## Identification of a crystal with a prescribed effective electron mass among crystals of four elements

Among 8 crystals of four elements, the one with an effective electron mass of 1.180 mₑ, within 0.030 mₑ, is sought. The effective electron mass is calculated for one candidate at a time with PBEsol in CP2K. The crystal structures were relaxed beforehand with r2SCAN.

For each candidate, the band gap has been obtained in earlier calculations. These values are collected in the table below.

```
candidate  structure  band gap (eV)
BaBiAsO6        P312           1.92
K2SnPbO4       P-6m2           1.00
LiHf2AlO6       Pmm2           2.15
MgPb2TeO6      Fm-3m           2.27
LaYTa2O8          C2           3.99
AlGaI6O18         P3           3.21
BaSrHf2O6       Imm2           3.80
CsKNb2O6         R3m           2.78
```

Earlier results for crystals of four elements show that those with a larger band gap mostly have a larger effective electron mass. This was used to guide the choice of candidates.

The calculation for AlGaI6O18, chosen as the first candidate, gives 0.772 mₑ.

With the result below the target, LaYTa2O8 is selected next for its larger band gap of 3.99 eV. This yields 1.177 mₑ.

This is within the tolerance of the target, 1.180 mₑ, and this crystal is therefore identified as the one sought. The search ended after two runs.